**Which share of Y replaced by Al gives YScN2 (C2) the wanted lattice parameter a**

For YScN2 (C2), we vary the share of Y replaced by Al and calculate the lattice parameter a with PBE in the unnamed plane-wave code until it meets 5.3183 Å, within 0.0200 Å. The search is limited to the settings 0, 33.3, 66.7 and 100 %.

Starting at 66.7 %, the calculation gives 5.4014 Å.
To find the direction after a result above the target, we run at 0 % and obtain 5.7874 Å.
The direction of the last step is wrong. A run on the other side, at 100 %, yields 5.3145 Å.
The target of 5.3183 Å is met within the tolerance, so no further run is needed.
Interpolating between the runs puts exactly 5.3183 Å at about 98.5 %.

The runs described above appear below in the order in which they were carried out.

```
share replaced (%)   a (Å)
66.7                5.4014
0                   5.7874
100                 5.3145
```